We search for the biaxial strain in the (100) plane that brings the maximum zone-centre phonon frequency without LO shift of KPH2SO3 (Cm) to 2338 cm⁻¹ within 3 cm⁻¹, using PBEsol in VASP. Runs are available at 0, +1, +2 and +3 % and at no other setting.

A first calculation at 0 % gives 2271 cm⁻¹. With the first run at an end setting already too low, the search continues in the one direction left open. It tries +1 % and obtains 2288 cm⁻¹.

Since the last step goes the right way but stops short, we move on to +2 % and get 2309 cm⁻¹. The last two runs define a straight line that hits the target at about +3.4 %. We calculate at the nearest available setting, +3 %, which gives 2337 cm⁻¹. The value is close enough to the target, so the search concludes after four runs.

All runs described so far appear below, listed in the order of execution.

| strain (%) | max. phonon at Γ, no LO shift (cm⁻¹) |
|---|---|
| 0 | 2271 |
| 1 | 2288 |
| 2 | 2309 |
| 3 | 2337 |